**Adjustment of biaxial strain in its plane to reach a prescribed effective hole mass for ZrPtSe2S2 (single layer)**

The biaxial strain in its plane at which the effective hole mass of ZrPtSe2S2 (single layer) reaches 0.74 mₑ within 0.01 mₑ is sought. It is determined by r2SCAN calculations with GPAW. All structures had been relaxed with PBE before the values were calculated. Runs are restricted to 0, +0.8, +1.6 and +3.2 %, and no other settings can be used.

Starting at 0 %, the result is 0.71 mₑ.

A result below the target was obtained at the very first setting, which lay at one end of the range. Only one direction was therefore left open, and +0.8 % was run next, giving 0.74 mₑ. This result lies within the tolerance of the target value, so no further runs were made.